Calculations with HSE06 in VASP serve to establish the biaxial strain in the (110) plane at which Mn2AlCo (F-43m) attains a strain normal to the plane of 0.963 %, within 0.200 %. The available runs are restricted to the settings -3, -1.5, +1.5 and +3 %.

A first calculation at +1.5 % gives −0.882 %. The last value was too low. Because a crystal that is stretched in a plane usually gets thinner across it, the search continued at −1.5 %, where the value is 0.953 %. With this result the target of 0.963 % is met within the tolerance, and the search ends.